This search looks for the share of Si replaced by Zr that brings the volume per atom of SiS2 (CdI2 type) to 22.117 Å³ within 0.200 Å³. All runs use rVV10 in the unnamed code. At present, the calculations can be carried out at 0, 25, 50, 75 and 100 % only.

At 50 %, the first result is 20.971 Å³. That is too low, and one run does not show which way to go, so a second run follows at 100 %. It gives 23.070 Å³. From the last two runs, a straight line puts the target at about 77 %. Closest to that is 75 %, with a result of 22.026 Å³. The search is complete after three runs, since the value meets the tolerance.